**Dependence of the volume per atom of WS2 (P6_3/mmc) on the share of S replaced by Te**

The question here is which share of S replaced by Te gives WS2 (P6_3/mmc) a volume per atom of 21.63 Å³, within 0.40 Å³. It is answered by a series of rVV10 calculations in the unnamed plane-wave code. Calculations are available only at the settings 0, 37.5, 62.5, 75 and 100 %.

The search begins at 100 %, where the result is 26.62 Å³. First run: extreme setting, value too high. Only the settings on one side remain, so 62.5 % comes next. Result: 23.70 Å³. A straight line through the last two runs reaches the target at about 36 %. The nearest available setting is 37.5 %, which gives 21.65 Å³. This is close enough to the target of 21.63 Å³, and the search stops.